**Which share of Br replaced by Cl gives Sc2PBr3 (P4/mmm) the wanted volume per atom**

The aim was to find the share of Br replaced by Cl at which the volume per atom of Sc2PBr3 (P4/mmm) reached 25.6 Å³, within 0.1 Å³. Calculations with PBE in GPAW were used. Runs were possible only at 0, 33.3, 66.7 and 100 %.

At 66.7 %, the first run gave 23.9 Å³.

The value was below the target. With a single run the direction was unknown, so a second run followed at 33.3 %, giving 24.8 Å³.

A straight line through the two latest runs gave about 4 % for the target, so the next run was at 0 %, the closest available. It gave 25.6 Å³.

The result fell inside the tolerance, so no further runs were made. The search took three runs.